**Finding the shear strain between [010] and [001] at which MgZnSi2N4 (Pc) reaches a set minimum direct gap**

For MgZnSi2N4 (Pc), find the shear strain between [010] and [001] at which the minimum direct gap comes to 3.87 eV within 0.01 eV. Each run is a calculation with PW91 in Quantum ESPRESSO 7.5. All structures come from an earlier relaxation with PBE, a different method. Only the following settings are available: 0, +1.8, +3.6 and +5.4 %.

To begin, 0 % is tried, giving 3.89 eV. Result of the first run: too high, at an extreme setting. That leaves the settings on one side only. Next: +3.6 %, which gives 3.83 eV. A straight line through the last two runs reaches the target at about +1.2 %. The nearest available setting is +1.8 %, which gives 3.87 eV. This meets the target: +1.8 % gives 3.87 eV, after three runs.